### Finding a target band gap among crystals of three elements

The task is to find, among 10 crystals of three elements, one with a band gap of 1.99 eV, within 0.06 eV. Candidates are calculated one by one with HSEsol in VASP. A relaxation with PBEsol preceded these calculations.

Known beforehand: the mean atomic mass of every candidate.

```
candidate         structure  mean atomic mass (u)
Pb5Te4Se               R-3m                162.54
Cd3SeS2               I-4m2                 80.05
Zn6Te5Se                 Cm                 92.44
Y3Si2F                P-4m2                 56.98
CsGeI3                  R3m                117.25
AlIn3Sb4               P3m1                107.31
Sc2SeO2              I4/mmm                 40.18
TiSn3S8                R-3m                 55.04
LiCrS2                 C2/m                 30.76
RbMgF3     cubic perovskite                 33.35
```

For crystals of three elements, a higher mean atomic mass mostly goes with a smaller band gap. We use this to pick the next candidate. For Y3Si2F, the first candidate, the calculation gives 0.00 eV. Too low. Next comes a crystal with a lower mean atomic mass, LiCrS2 (30.76 u). Result: 2.04 eV. The result is within the tolerance. The search ends with this crystal.